**Target density for Ba2SnPbO6 (P4/mmm): search over strain along [110] under uniaxial stress**

At which strain along [110] under uniaxial stress does the density of Ba2SnPbO6 (P4/mmm) reach 7.68 g/cm³, within 0.01 g/cm³? Calculations with r2SCAN in VASP answer this. Calculations can be run at -1, -0.5, 0, +0.5 and +1 % and at no other settings.

The first run, at -0.5 %, gives 7.74 g/cm³. With the value too high, the search moves toward +0.5 % because stretching a crystal usually lowers its density. That run gives 7.70 g/cm³.

A straight line through the last two runs reaches the target at about +1.00 %. The nearest available setting, +1 %, gives 7.68 g/cm³. This meets the target 7.68 g/cm³ within the tolerance. The search ends here, after three runs.